The question here is at which biaxial strain in the (001) plane the shear modulus of Mg3ZnO4 (I4/mmm) reaches 104.35 GPa, within 0.80 GPa. I answer it with calculations using PBEsol in Quantum ESPRESSO. Runs are possible only at the following settings: 0, +1.2, +2.4 and +3.6 %.

First run: at 0 %, the value is 109.35 GPa. The value from the first run, taken at an end of the range, was too high. The settings left to try all lie on the same side of it. Of these, +2.4 % is next, with a result of 98.58 GPa. Linearly, the last two runs point to about +1.1 %. The run at +1.2 %, as close as the settings allow, gives 104.10 GPa. The result is within the tolerance, so no further runs are needed. The search took three runs in total.